### Tuning the density of Tl2CdSnTe4 (I-42m) by strain along [110] under uniaxial stress

This brief looks for the strain along [110] under uniaxial stress at which Tl2CdSnTe4 (I-42m) has a density of 6.83 g/cm³, to within 0.01 g/cm³. The calculations use MACE-MPA-0 and are run with MACE. For reference, the available settings are -1.5, -0.75, 0, +0.75 and +1.5 %, and no others.

Starting at +0.75 %, the calculation gives 6.75 g/cm³. The current value is too low. From physics, stretching a crystal usually lowers its density, so the search steps to 0 %. This gives 6.78 g/cm³. A linear estimate based on the two most recent runs points to about -1.25 %. Running at the nearest setting, -1.5 %, gives 6.83 g/cm³. With this, the target of 6.83 g/cm³ is reached within the tolerance, and no further runs are needed.